Search over biaxial strain in the (001) plane for a chosen band gap of Nb2O5 (Pmmn)

Using PBE in GPAW 26.7.0, I search for the biaxial strain in the (001) plane that gives Nb2O5 (Pmmn) a band gap of 2.192 eV, with a tolerance of 0.020 eV. The workflow only runs at a fixed set of settings, so I can choose among -1.2, 0, +1.2 and +2.4 % and no other values.

At 0 %, the first calculation yields 2.303 eV. Too high so far. I need a second point to see the direction, and the run at +1.2 % gives 2.179 eV.

That is within the tolerance, so the search stops here. Exactly 2.192 eV would lie at about +1.07 %, interpolated between the runs.